Finding the strain along [0001] under uniaxial stress that gives MoN (NiAs type) a set mean nearest-neighbour distance

We calculate the mean nearest-neighbour distance of MoN (NiAs type) with PBE in Quantum ESPRESSO at several values of the strain along [0001] under uniaxial stress until it equals 2.1771 Å within 0.0010 Å. The calculations can be run at -4.5, -3, -1.5 and 0 % and at no other setting.

The run at −4.5 % comes out at 2.1543 Å. The current value is too low. As stretching a crystal usually moves its atoms apart, −1.5 % is the setting to try next. It gives 2.1687 Å.

A straight line through the last two runs reaches the target near +0.3 %. The nearest available setting, 0 %, gives 2.1771 Å. This matches 2.1771 Å within the tolerance. The search ends after three runs.

The table below gathers these runs in sequence.

```
strain (%)	mean nearest-neighbour distance (Å)
-4.5	2.1543
-1.5	2.1687
0	2.1771
```